## Which pressure gives BaMg2Sb2 (P-3m1) the wanted lattice thermal conductivity at 300 K

For BaMg2Sb2 (P-3m1), the pressure that gives a lattice thermal conductivity at 300 K of 7.83 W/(m K), within 0.20 W/(m K), is sought here with PET-OMat-S in UPET 0.3.1. Calculations can be carried out only at the following settings: 0, 1.5, 3 and 4.5 GPa.

The first run, at 0 GPa, gives 4.47 W/(m K). Because the opening run used the extreme setting and fell short of the target, the remaining options all lie on one side of it. Next in line is 3 GPa, with a result of 6.93 W/(m K). A straight line through the last two runs reaches the target at about 4.1 GPa. The nearest available setting is 4.5 GPa, which gives 7.85 W/(m K). This is within the tolerance of the target, and the search ends.